The task was to find the pressure that brought the lattice parameter c of Al2PN (P3m1) to 11.14 Å, within 0.02 Å. Each run was a PBEsol calculation done in ABINIT. We restricted ourselves to 0, 5, 10, 15 and 20 GPa, because no calculations could be carried out at any other setting.

We began with a run at 0 GPa, which gave 11.44 Å.
At this point the value was too high. We knew that pressure usually shortens the lattice parameters, so we chose 5 GPa as the next setting, on the side that this pointed to. It gave 11.33 Å.
A linear estimate from the last two runs put the target near 13.6 GPa. We used 15 GPa, the closest setting we could take, and obtained 11.15 Å.
That was close enough, and the search ended here.

Here are all of the runs from this walkthrough, listed in the order they were made.

| pressure (GPa) | c (Å) |
|---|---|
| 0 | 11.44 |
| 5 | 11.33 |
| 15 | 11.15 |